Identifying a crystal with a chosen density among crystals of space group R3m that contain nitrogen

Using r2SCAN in the unnamed code, we calculate the density of 12 crystals of space group R3m that contain nitrogen in sequence until one reaches 4.7 g/cm³ within 0.2 g/cm³. The following table gives the known mean atomic mass of every candidate.

```json
[
  {"candidate": "SiGe4SnN8", "mean atomic mass (u)": 39},
  {"candidate": "TiWN", "mean atomic mass (u)": 82},
  {"candidate": "Ag2HN", "mean atomic mass (u)": 58},
  {"candidate": "Al2GaB2N5", "mean atomic mass (u)": 22},
  {"candidate": "ZrTaSiN", "mean atomic mass (u)": 79},
  {"candidate": "Mg4SiSn3N8", "mean atomic mass (u)": 37},
  {"candidate": "HfAlCN", "mean atomic mass (u)": 58},
  {"candidate": "In8As4P3N", "mean atomic mass (u)": 83},
  {"candidate": "YSc2GaN4", "mean atomic mass (u)": 38},
  {"candidate": "CuCSN", "mean atomic mass (u)": 30},
  {"candidate": "GaInAsN", "mean atomic mass (u)": 68},
  {"candidate": "HfGe2N4", "mean atomic mass (u)": 54}
]
```

Earlier results for crystals of space group R3m that contain nitrogen show that a higher mean atomic mass mostly goes with a higher density, which guides the choice of candidates. The search begins with YSc2GaN4. Its calculated density is 5.4 g/cm³. Too high: the next candidate needs a lower mean atomic mass. Mg4SiSn3N8, at 37 u, yields 4.7 g/cm³. This is the crystal sought, and the search ends after two runs.